The pressure at which Ge3SnSe3S (Pm) attains a specified density

The aim is to find the pressure at which Ge3SnSe3S (Pm) attains a density of 5.571 g/cm³ (tolerance 0.030 g/cm³). Calculations with rev-vdW-DF2 in VASP are used to answer this. Results can be obtained at 0, 1, 2 and 4 GPa. Intermediate or additional settings are not available.

Starting at 4 GPa, the value obtained is 5.810 g/cm³. At this stage the result is too high. It is known that pressure raises the density. The search therefore moves to 1 GPa, where the value is 5.434 g/cm³. From the last two runs, a linear estimate puts the target at approximately 2.1 GPa. The nearest setting that can be used is 2 GPa, which gives 5.573 g/cm³. With this result inside the tolerance, the search stops.